This part of the report searches 11 films that contain indium for one with an ionisation energy of 5.0 eV, within 0.1 eV, and the ionisation energy of each candidate is calculated in turn with LAK in VASP 6.6.1. The crystal structures used here had already been relaxed with PBE before these calculations were carried out.

The band gap of each candidate is already known from earlier calculations and is listed in the table below.

| candidate | crystal structure | film | band gap (eV) |
|---|---|---|---|
| GaIn4Sb3As2(11-20) | R3m | 9.0 Å | 1.0 |
| Sc3In2N5(001) | – | 11 Å, In at the surface | 0.9 |
| ScAl2InN4(11-20) | R-3m | 6.2 Å | 0.4 |
| In5Sb3As2(100) | I-4m2 | 6.9 Å | 0.5 |
| InAgSe2(110) | I-42d | 4.4 Å | 2.2 |
| InP(110) | zinc blende | 10.5 Å | 1.7 |
| YScInN3(010) | – | 7 Å, Y at the surface | 1.7 |
| GaInSb2(11-20) | P3m1 | 6.8 Å | 0.7 |
| InN(11-20) | wurtzite | 7.1 Å | 0.8 |
| AlGaInP3(010) | Cm | 8.0 Å | 2.0 |
| Ga2In3As5(100) | I-4m2 | 8.5 Å | 1.3 |

For films that contain indium, earlier results indicate that a larger band gap usually goes together with a higher ionisation energy. This helped in deciding which candidate to try.

The search begins with InAgSe2(110), for which the calculation gives 6.1 eV. As this is too high, a crystal with a smaller band gap was needed, so Ga2In3As5(100) (band gap of 1.3 eV) came next and gave 5.2 eV. According to a straight line through the last two results, a band gap of about 1.1 eV should meet the target. The closest of the remaining crystals is GaIn4Sb3As2(11-20), with 1.0 eV, which gives 4.9 eV. That is within the tolerance, which identifies this crystal as the one being searched for.